Tuning the lattice parameter a of CuAu2Sn (Heusler) by pressure

Aim: the pressure that brings the lattice parameter a of CuAu2Sn (Heusler) to 6.516 Å, within 0.006 Å. Method: PET-OMat-S in UPET 0.3.1. The protocol allows runs at 0, 2, 4 and 6 GPa and at no other settings.

I begin with a run at 0 GPa and obtain 6.635 Å.

The last run left the value too high. Given that pressure usually shortens the lattice parameters, the next setting should be 2 GPa. With it I get 6.590 Å.

The linear estimate from the last two runs is about 5.3 GPa. The closest setting is 6 GPa. It gives 6.513 Å.

With this the target is met, and I close the search after three runs.